## Target density among crystals of two elements

The question here is which of the 9 crystals of two elements comes to a density of 3.95 g/cm³, to within 0.20 g/cm³. Calculations are done one candidate at a time, with PBEsol in the unnamed plane-wave code. Known values of mean atomic mass for all candidates:

\begin{tabular}{lr}
\hline
candidate & mean atomic mass (u) \\
\hline
Ru2Si (I4/mcm) & 77 \\
Ti3Si (Fm-3m) & 43 \\
SnO2 (Pnnm) & 50 \\
MoS2 (3R-MoS2 type) & 53 \\
TiSi3 (Cu3Au type) & 33 \\
PbF2 (Pnma) & 82 \\
BaF2 (fluorite) & 58 \\
Ta2N (R-3m) & 125 \\
AlSn (WC type) & 73 \\
\hline
\end{tabular}

The choice was guided by earlier results for crystals of two elements: where the mean atomic mass is higher, the density is mostly higher as well. A first calculation for Ti3Si returns 4.76 g/cm³. The value is above the target, so TiSi3 is chosen for its lower mean atomic mass of 33 u. Its result is 3.99 g/cm³. The search ends with this crystal, whose result is within the tolerance.